This search looks for the strain along [001] under uniaxial stress that brings the uniaxial stress of HfTi2Ta3N6 (Pmm2) to 3.446 GPa, within 0.500 GPa, using PBE in the unnamed plane-wave code. The settings open to us are limited to -1.5, -0.75, +0.75 and +1.5 %.

First run at +0.75 % gives 2.430 GPa. Next run: +1.5 %, chosen because the value is too low and more stretching needs more tensile stress. It gives 4.692 GPa. Neither +0.75 % nor +1.5 % is within the tolerance, although 3.446 GPa falls between their results and no available setting lies between them. Best: +0.75 %, 2.430 GPa. Interpolating linearly gives about +1.09 %.